**Setting the density of Cd5SeS4 (R3m) by adjusting the biaxial strain in the (0001) plane**

At which biaxial strain in the (0001) plane does Cd5SeS4 (R3m) attain a density of 5.032 g/cm³ within 0.008 g/cm³? I address this question with Stillinger-Weber in LAMMPS 22 Jul 2025. Only the settings -1, -0.5, 0, +0.5 and +1 % could be computed, so the answer has to be chosen from among them.

A first calculation at +1 % results in 4.957 g/cm³. At this point my result was too low. It is known that stretching a crystal usually lowers its density, so the next setting I chose was +0.5 %, and it yielded 4.994 g/cm³. Following a straight line through the last two runs, the target should lie near −0.01 %. The nearest available setting, 0 %, gives 5.031 g/cm³. The result agrees with 5.032 g/cm³ within the tolerance, which concluded the search. In total I made three runs.